For a set of 13 crystals of two elements, the task is to find one with a transverse speed of sound of 1.8 km/s, within 0.2 km/s. Candidates are calculated one by one with PBEsol in the unnamed code. The table below lists the volume per atom of every candidate, taken from earlier calculations.

\begin{tabular}{lrr}
\hline
candidate & structure & volume per atom (Å³) \\
\hline
NbAl5 & R-3c & 16.060 \\
MnFe & CsCl type & 10.656 \\
GeTe & rock salt & 25.771 \\
ZrOs & CsCl type & 17.118 \\
Nb2Si & CdI2 type & 17.226 \\
AgMo3 & P4/mmm & 15.727 \\
GaIr & Pnma & 14.706 \\
TiPt3 & Cu3Au type & 14.824 \\
Al2Se3 & Immm & 21.040 \\
CuRu3 & Cu3Au type & 13.027 \\
SnC7 & P-43m & 7.963 \\
InSe & Pnnm & 25.510 \\
Si3N4 & I-43d & 9.604 \\
\hline
\end{tabular}

Among crystals of two elements, a larger volume per atom has mostly come with a lower transverse speed of sound in earlier results. The search used this to decide which candidate to try.

The first calculation, for AgMo3, gives 2.5 km/s.

The value lies above the target. The next candidate, Nb2Si, has a larger volume per atom of 17.226 Å³ and gives 2.5 km/s.

This is too high, so a crystal with a larger volume per atom is next: Al2Se3, whose volume per atom is 21.040 Å³. It gives 2.9 km/s.

The result of Al2Se3 goes against the rule of thumb and lies further from the target, so the volume per atom does not explain everything. The search continues. Since the value is too high, the next candidate is InSe, with a larger volume per atom of 25.510 Å³. Its result is 1.7 km/s.

The search stopped here, since this crystal gives the required value within the tolerance.